This search looks for a crystal with a density of 11.0 g/cm³, within 0.2 g/cm³, among 12 crystals that contain nickel. Each candidate is calculated separately with r2SCAN as implemented in VASP.

Known values of the mean atomic mass are available for all candidates and are given in the following table.

| candidate | structure | mean atomic mass (u) |
|---|---|---|
| CoNiPt6Si8 | Cm | 95 |
| In4Ni3Sn | P4mm | 94 |
| Ni2Pt2W | C2/m | 138 |
| Fe4NiCu2Pt | Amm2 | 76 |
| Ni2PdRuGe4 | Pm | 77 |
| Al2NiRh | P4/mmm | 54 |
| Mg2Co3Ni3C2 | Pmmm | 43 |
| NiRuMo | C2/m | 85 |
| MnNiSb | half-Heusler | 78 |
| Ni3RuSi4 | R3 | 49 |
| CoNiPd2Si8 | Pmmm | 46 |
| Al4Ni2CuIr | Pmm2 | 60 |

Earlier results show that for crystals that contain nickel the density is mostly higher when the mean atomic mass is higher. The choice of candidates follows this trend.

1. The search begins with Al4Ni2CuIr, which gives 8.0 g/cm³.
2. Since the value falls short of the target, the search moves to a higher mean atomic mass and takes NiRuMo (85 u). Its result is 10.6 g/cm³.
3. Joining the two latest results by a straight line gives a mean atomic mass of roughly 89 u for the target. Among those left, In4Ni3Sn, with 94 u, lies nearest. Its result is 8.6 g/cm³.
4. The value for In4Ni3Sn runs counter to the rule of thumb and moves away from the target. Factors other than the mean atomic mass evidently contribute, and further candidates are examined. As the result lies below the target, CoNiPt6Si8 is chosen next for its higher mean atomic mass of 95 u. It yields 11.0 g/cm³.

The result agrees with the target of 11.0 g/cm³ within the tolerance, and this crystal is therefore the one that was sought.